### Finding the biaxial strain in its plane that gives SnS2 (single layer) a wanted maximum zone-centre phonon frequency without LO shift

For SnS2 (single layer) I look for the biaxial strain in its plane that brings the maximum zone-centre phonon frequency without LO shift to 366.13 cm⁻¹ within 2.00 cm⁻¹. The runs are PBEsol+D3(BJ) calculations done in SIESTA 5.4.2. For this question I am restricted to runs at 0, +1.5, +3 and +4.5 %.

A first calculation at +3 % yields 345.05 cm⁻¹. That is too low, and one run does not show which way to go, so I make a second run at +1.5 %. It gives 355.48 cm⁻¹. Drawing a straight line through the two latest results, I expect the target at roughly 0.0 %. The nearest setting I can use is 0 %. It gives 366.70 cm⁻¹. With 366.70 cm⁻¹ at 0 %, the target of 366.13 cm⁻¹ is met. The search took three runs.